At which biaxial strain in its plane does the minimum optical phonon frequency of GeTe (single layer) reach 55.74 cm⁻¹, within 0.30 cm⁻¹? We answer this with PBEsol calculations in GPAW. The accessible settings are restricted to -1, -0.5, 0, +0.5 and +1 %.

At 0 %, the result is 52.28 cm⁻¹.

Since the result is too low and a single run fixes no direction, +1 % is tried next and gives 55.57 cm⁻¹.

This satisfies the tolerance, and the search is complete after two runs.